The density of crystals that contain potassium and the search for a given value

Using r2SCAN+D4 in the unnamed code, I calculated the density for one candidate at a time, to find which of 11 crystals that contain potassium reaches 5.47 g/cm³ within 0.10 g/cm³. The table below lists the mean atomic mass of each candidate, which was known beforehand:

```
candidate         mean atomic mass (u)
KCl (rock salt)                   37.3
KP3 (I4/mcm)                      33.0
K3SI (R3)                         55.3
KMg2InS4 (I-42m)                  41.3
KBiO2 (P4mm)                      70.0
KBeN (Cmce)                       20.7
K4Br3Cl (Im-3m)                   53.9
KClO3 (R3m)                       24.5
K2BaSi4 (Ima2)                    46.8
KNa2AgO2 (I4mm)                   37.5
KClO3 (P2_1/m)                    24.5
```

For crystals that contain potassium, earlier results indicate that the density is mostly higher where the mean atomic mass is higher. The choice of candidates followed this.

I began with KCl, whose density came out as 2.01 g/cm³. As the value was too low, I moved to KBiO2, whose mean atomic mass of 70.0 u is higher. It gave 6.67 g/cm³. A straight line through the last two results puts the target at a mean atomic mass of about 61.6 u. Of the candidates left, K3SI comes nearest, at 55.3 u, and it gave 2.15 g/cm³. I regret that the search ended without finding a crystal that meets the requirement. By the rule that guided it and by the results obtained, the mean atomic mass of the wanted crystal should fall between 55.3 u and 70.0 u. No untried candidate lies in that interval. Of all the crystals computed, KBiO2 came closest, with 6.67 g/cm³.